At which pressure does the density of SnO2 (rutile) reach 7.19 g/cm³, within 0.02 g/cm³? We answer this with LAK calculations in VASP 6.6.1. We can run the calculations only at 0, 4, 8 and 12 GPa.

At 0 GPa, the first calculation yields 6.82 g/cm³. So far the result is too low. We know that pressure raises the density, so the next run uses 8 GPa and gives 7.07 g/cm³.

A straight line through the last two runs reaches the target at about 11.8 GPa. The nearest available setting is 12 GPa, which gives 7.18 g/cm³. That is within the tolerance, so no further runs are needed.

For reference, the next table shows each run from this page in the order in which it was made.

| pressure (GPa) | density (g/cm³) |
|---|---|
| 0 | 6.82 |
| 8 | 7.07 |
| 12 | 7.18 |